How to screen crystals of two elements for a target bulk modulus

This search goes through 11 crystals of two elements to find one with a bulk modulus of 159 GPa, within 9 GPa. The bulk modulus is calculated with PBEsol in VASP, one candidate at a time.

Here is the mean nearest-neighbour distance of every candidate, taken from earlier calculations:

```json
[
  {"candidate": "ZnCu (CsCl type)", "mean nearest-neighbour distance (Å)": 2.5238},
  {"candidate": "Ti3Ru (Cmcm)", "mean nearest-neighbour distance (Å)": 2.6295},
  {"candidate": "KB6 (Pm-3m)", "mean nearest-neighbour distance (Å)": 1.8746},
  {"candidate": "Zn3Pb (Cu3Au type)", "mean nearest-neighbour distance (Å)": 2.9927},
  {"candidate": "HfSe2 (Pca2_1)", "mean nearest-neighbour distance (Å)": 2.6193},
  {"candidate": "WB (I4_1/amd)", "mean nearest-neighbour distance (Å)": 2.0983},
  {"candidate": "TaPt (Pmma)", "mean nearest-neighbour distance (Å)": 2.7757},
  {"candidate": "Al6Ag (R-3)", "mean nearest-neighbour distance (Å)": 2.8243},
  {"candidate": "YC2 (P6/mmm)", "mean nearest-neighbour distance (Å)": 1.9866},
  {"candidate": "SnC7 (P-43m)", "mean nearest-neighbour distance (Å)": 1.7044},
  {"candidate": "CsBr (CsCl type)", "mean nearest-neighbour distance (Å)": 3.6778}
]
```

Here a trend helps: among crystals of two elements, a larger mean nearest-neighbour distance mostly goes with a lower bulk modulus, according to earlier results. This guides which candidate to try next. Starting with WB, the calculation yields 362 GPa. Because the result is too high, we choose Zn3Pb, whose mean nearest-neighbour distance of 2.9927 Å is larger. Its result is 58 GPa. Next, we draw a straight line through the last two results. It meets the target near a mean nearest-neighbour distance of 2.6955 Å, so we take Ti3Ru, the closest remaining candidate at 2.6295 Å, and get 161 GPa. That value is close enough to the target of 159 GPa, and this crystal is the one the search was after. It took three runs.